For NbMo3Se4S4 (P3m1), we search for the biaxial strain in the (0001) plane that gives a density of 5.96 g/cm³ within 0.02 g/cm³. The calculations use PBE+D3(BJ) in GPAW. Calculations are possible at 0, +1.5, +3 and +4.5 % and at no intermediate or further settings.

At 0 %, the first run yields 6.09 g/cm³.

The current result is too high. It is known that stretching a crystal usually lowers its density. The search accordingly steps to +1.5 %, where the value becomes 5.95 g/cm³. With this value inside the tolerance, no further run is needed.